I looked among 10 crystals of space group C222 for a formation energy of -3.5148 eV/atom, within 0.1000 eV/atom. The formation energy was calculated for one candidate after another, with MACE-MPA-0+D3(BJ) in MACE.

Values of the volume per atom from earlier calculations are available for all candidates. They are listed here.

```
candidate  volume per atom (Å³)
Zr3GeO8                  13.701
Zr3TiO8                  13.970
AlGa5Sb6                 28.730
Zn3SeS2                  18.663
Hf2GeO6                  21.926
Ti2GeO6                  18.933
Al2InAs3                 24.490
Zr3HfO8                  14.600
Zr2GeO6                  22.797
AlGaInP3                 22.045
```

I relied on a trend seen in earlier results for crystals of space group C222: where the volume per atom is larger, the formation energy is mostly higher as well. A first run for Zr2GeO6 gives -2.6976 eV/atom. That is too high, so I turned next to a crystal with a smaller volume per atom: Ti2GeO6, whose volume per atom is 18.933 Å³. It gives -2.6598 eV/atom. Against the rule of thumb, Ti2GeO6 took the result further from the target. The volume per atom alone does not decide the outcome, and the search goes on. Since the result is too high, the next candidate has a smaller volume per atom. I chose Zr3HfO8 (14.600 Å³), which gives -3.5803 eV/atom. This is the crystal sought, with a value that matches -3.5148 eV/atom within the tolerance.